The question here is which of 8 crystals of space group Fm-3m has a Young's modulus of 75.5 GPa, within 2.0 GPa. The Young's modulus is calculated with PET-MAD-S 1.6 in UPET, one candidate at a time. The table below lists the volume per atom of each candidate, taken from earlier calculations.

| candidate | volume per atom (Å³) |
|---|---|
| BaSrGe6 | 23.400 |
| K2SnI6 | 42.594 |
| AlRh7 | 13.619 |
| Cs2CdPbBr6 | 37.727 |
| Cs2CdPbF6 | 20.013 |
| Li6CdCl8 | 18.548 |
| Cs2NaLaCl6 | 33.109 |
| Cs2NaYCl6 | 31.010 |

Earlier results for crystals of space group Fm-3m show that those with a larger volume per atom mostly have a lower Young's modulus. This guides the choice of the next candidate.

1. We begin with Cs2CdPbBr6, which gives 27.2 GPa.
2. Being below the target, this points to a smaller volume per atom, so we try Cs2NaLaCl6 at 33.109 Å³. It yields 26.3 GPa.
3. With Cs2NaLaCl6 the result moved away from the target, so the volume per atom does not account for everything. Since the result is too low, we move to Cs2NaYCl6, whose volume per atom of 31.010 Å³ is smaller. Its result is 31.4 GPa.
4. The result is too low. Following the rule of thumb, we pick BaSrGe6, which has a smaller volume per atom of 23.400 Å³, and obtain 74.7 GPa.

This is the crystal that was sought, so the search ends here.